Sought: one of 10 crystals of space group Cc with a formation energy of -2.05 eV/atom, within 0.08 eV/atom. Candidates are calculated one at a time with PBE in VASP. The volume per atom of each candidate, known from earlier calculations, is listed below.

```
candidate  volume per atom (Å³)
YPd3I2N2                  23.21
GeCO4                     12.73
ZnPdIr2B2                 12.58
Mg2HfGeO6                 13.23
InP3O9                    13.92
AlIn2As3                  27.35
GaP3O9                    12.56
Cu2SnTe3                  29.64
AlIn3As4                  27.96
LiPSe2                    22.00
```

For crystals of space group Cc, earlier results link a larger volume per atom to a higher formation energy in most cases. The choice follows this rule.

1. The first candidate is AlIn2As3, with a formation energy of -0.32 eV/atom.
2. Too high. Next is a crystal with a smaller volume per atom: Mg2HfGeO6, at 13.23 Å³. It gives -2.54 eV/atom.
3. The result lies below the target, so InP3O9 is tried next, as its volume per atom is larger (13.92 Å³). It gives -2.08 eV/atom.

This meets the target within the tolerance, so the search ends here with this crystal.